The band gap of ZnCdO2 (P3m1) as a function of the biaxial strain in the (0001) plane

Using VASP with HSE06, runs at several settings were made to find the biaxial strain in the (0001) plane at which the band gap of ZnCdO2 (P3m1) is 1.506 eV, within 0.004 eV. All calculations were done on structures that had previously been relaxed with PBEsol. Only the settings -2, -1, 0, +1 and +2 % were available for the runs.

The search begins at 0 %, where the result is 1.471 eV. Since the value is too low and a single run cannot tell which direction to move in, a second run at +2 % was needed, and it gives 1.504 eV. This meets the target of 1.506 eV within the tolerance, which brought the search to an end.